# Choice of pressure for a required density in KHf2BiO6 (Pmm2)

This memo tracks a search on KHf2BiO6 (Pmm2). The pressure is varied until the density is 9.036 g/cm³ within 0.030 g/cm³. All runs use PET-OMAD-S+D3(BJ) in UPET 0.3.1. Runs are possible at 0, 2.5, 5, 7.5 and 10 GPa only.

At 0 GPa, the first calculation gives 8.527 g/cm³. The last result was too low. The next step follows because pressure raises the density. It is 5 GPa, which gives 8.797 g/cm³. The last two points, joined by a straight line, hit the target near 9.4 GPa. Next run: 10 GPa. Result: 9.041 g/cm³. This falls within the tolerance, and the search is done.